Using SIESTA 5.4.2 with LDA, we looked for the strain along [110] under uniaxial stress at which MoO2 (P4_2/mnm) attains a net spin moment per atom of 0.01 μB, accepting results within 0.03 μB. Structural relaxation was carried out separately, with PBE, ahead of these calculations. Runs are available at -3, -2, -1 and 0 % and at no other settings.

At -3 %, the starting point, the result is 0.56 μB.

Because the first run was already at a limit of the range and came out too high, the remaining choices all fall on one side. -1 % was next in line and produced 0.54 μB.

The result moved toward the target without reaching it, so the next run goes further, to 0 %. It yields 0.00 μB.

This is close enough to 0.01 μB to satisfy the tolerance, and the search stops at this point.